# Biaxial strain in the (0001) plane as a handle on the mean nearest-neighbour distance of NbW2MoS8 (P3m1)

So, for NbW2MoS8 (P3m1), we're looking for the biaxial strain in the (0001) plane where the mean nearest-neighbour distance comes out at 2.4291 Å, within 0.0009 Å. Each run is a GFN1-xTB calculation in tblite. Before guessing, remember that the setting can only be -3, -2, -1 and 0 %, because those are the runs we are able to do.

The first run, at −2 %, gives 2.4157 Å. With the value too low, and given that stretching a crystal usually moves its atoms apart, the next setting to try is 0 %. It gives 2.4286 Å. That is within the tolerance, so we stop.